At which biaxial strain in the plane normal to [001] does the band gap of PbSe (rock salt) come to 0.72 eV, within 0.01 eV? We run r2SCAN calculations in the unnamed plane-wave code to find out. We restrict the search to 0, +0.5, +1, +1.5, +2, +2.5 and +3 %, since the setup allows runs at these settings only.

We begin with a run at 0 %, which gives 0.67 eV. Because the first run starts at the end of the available range and falls short of the target, the search continues only on the remaining side. Setting +0.5 % follows and yields 0.69 eV. Still short of the target, we push further to +1 %, which gives 0.72 eV. This lies within the tolerance, and the search closes after three runs.

All runs so far appear in the following table in the order in which they were made.

```
strain (%),band gap (eV)
0,0.67
0.5,0.69
1,0.72
```